Search for a target maximum zone-centre phonon frequency without LO shift among crystals of space group Pmm2

Which of 12 crystals of space group Pmm2 has a maximum zone-centre phonon frequency without LO shift of 457 cm⁻¹, within 20 cm⁻¹? The maximum zone-centre phonon frequency without LO shift is calculated with SevenNet-0 in SevenNet, one candidate at a time. Below, each candidate is listed with its known mean atomic mass.

| candidate | mean atomic mass (u) |
|---|---|
| VWSiN | 69 |
| YZrHf2 | 134 |
| CoRu11 | 98 |
| Ba3Ti2SnO9 | 51 |
| GaInSbP | 84 |
| NbSnPb2O6 | 72 |
| KLaHf2O6 | 63 |
| TaNbP2 | 84 |
| KScTi2O6 | 28 |
| MnCo2Ni | 58 |
| BaSrZr2O6 | 50 |
| MnCoNiPt | 92 |

The choice among crystals of space group Pmm2 is guided by earlier results. Within crystals of space group Pmm2, a higher mean atomic mass mostly comes with a lower maximum zone-centre phonon frequency without LO shift.

YZrHf2 comes first and gives a maximum zone-centre phonon frequency without LO shift of 125 cm⁻¹.

Too low, so the search moves to a lower mean atomic mass. CoRu11, with 98 u, gives 249 cm⁻¹.

By a straight line through the two latest results, the target lies near a mean atomic mass of 38 u. The nearest remaining candidate is KScTi2O6, with 28 u, which gives 767 cm⁻¹.

Linear estimation places the target at a mean atomic mass near 70 u. Among the candidates left, VWSiN lies nearest, at 69 u, and its result is 469 cm⁻¹.

This crystal satisfies the target, and no further candidates are needed.